# Matching a wanted maximum zone-centre phonon frequency without LO shift within crystals of space group P-4m2

The task is to find, among 13 crystals of space group P-4m2, one with a maximum zone-centre phonon frequency without LO shift of 700.2 cm⁻¹ (within 20.0 cm⁻¹). Candidates are calculated one by one using SevenNet-0 in SevenNet 0.13.0. We have the mean nearest-neighbour distance for all candidates from earlier calculations. They are listed here.

| candidate | mean nearest-neighbour distance (Å) |
|---|---|
| ScZnGaC2 | 2.23 |
| LuTaO4 | 2.10 |
| YTaN2F2 | 2.10 |
| Zr2HfSiO8 | 2.01 |
| Gd2AuSb4 | 2.98 |
| LuTaSe4 | 2.75 |
| LuTaS4 | 2.62 |
| GaBP2 | 2.10 |
| ZrHfGe2O8 | 1.97 |
| TiSi2SnO8 | 1.66 |
| TiSiC2 | 1.94 |
| HfTaO4 | 2.05 |
| LuNbO4 | 2.11 |

In earlier results for crystals of space group P-4m2, the maximum zone-centre phonon frequency without LO shift was mostly lower where the mean nearest-neighbour distance was larger. This helps decide which candidate to try.

For Gd2AuSb4, the first candidate, the calculation gives 151.7 cm⁻¹. Since the result is too low, we turn to LuNbO4, which has a smaller mean nearest-neighbour distance (2.11 Å). It gives 634.1 cm⁻¹. The linear estimate is a mean nearest-neighbour distance of about 1.99 Å. Zr2HfSiO8, whose mean nearest-neighbour distance is 2.01 Å, comes nearest and gives 709.8 cm⁻¹. Found it after three runs. The search ends.